This section describes a search among 15 crystals of space group I4/mmm for an elastic constant C11 of 159 GPa, within a tolerance of 10 GPa. Each candidate was calculated in turn with PET-OMat-S as implemented in UPET.

For each candidate, the volume per atom is already known from earlier calculations, as listed below.

| candidate | volume per atom (Å³) |
|---|---|
| MnFe3Pd4 | 14.10 |
| K6SeS2 | 36.06 |
| CdPb4Se5 | 28.92 |
| K3Fe2Cl7 | 26.02 |
| Cd4SnSe5 | 24.50 |
| HfMo2Si2 | 16.37 |
| BaMnPb2 | 33.82 |
| CuPdSn | 17.14 |
| LaMn4Zn8 | 15.01 |
| MnNi4 | 10.80 |
| Hf2Cr3N5 | 10.28 |
| Th2BiN2 | 23.65 |
| Mg2FeNi4RhC2 | 11.40 |
| Nb2Cr2C3 | 11.18 |
| VNi2 | 11.58 |

In earlier results for crystals of space group I4/mmm, the volume per atom and the elastic constant C11 mostly move in opposite directions, so that a larger volume per atom goes with a lower elastic constant C11. We use this to pick candidates.

1. Starting with Th2BiN2, we obtain an elastic constant C11 of 130 GPa.
2. The value lies below the target. A crystal with a smaller volume per atom is therefore next: CuPdSn, whose volume per atom is 17.14 Å³. It gives 138 GPa.
3. This is too low, so the next candidate should have a smaller volume per atom. We chose LaMn4Zn8, with a volume per atom of 15.01 Å³, which gives 163 GPa.

With this result, the crystal is identified after three runs.